A search of crystals that contain gold for a specified minimum optical phonon frequency

Which of 11 crystals that contain gold has a minimum optical phonon frequency of 104 cm⁻¹, within 3 cm⁻¹? We calculated the minimum optical phonon frequency with PBEsol in the unnamed code, one candidate at a time. For each candidate, the bulk modulus is already available from earlier calculations and is given in the table below.

```
candidate    structure  bulk modulus (GPa)
InNiAu2          I-4m2               155.3
AlCuAu2          I-4m2               160.4
AlGa2Au3O6        C2/m               180.4
Ni7Au            Fm-3m               219.7
InAuPd2Sn2       P-3m1                83.0
Ag3Au       Cu3Au type               133.2
CdAu2GeTe4       I-42m                52.4
In8Ag3Au         Pm-3m                59.1
Au4SO            P-43m               101.4
LaAuSi          P6_3mc                94.5
Ga2AgAuO4        P-6m2               164.5
```

Earlier results for crystals that contain gold show that those with a higher bulk modulus mostly have a higher minimum optical phonon frequency. This trend was used to guide the choice among the candidates.

The search started with AlGa2Au3O6, whose minimum optical phonon frequency comes out as 100 cm⁻¹. To raise the result, we selected a crystal with a higher bulk modulus: Ni7Au, at 219.7 GPa. Its calculation yields 105 cm⁻¹. With the tolerance met, this crystal is identified as the one sought.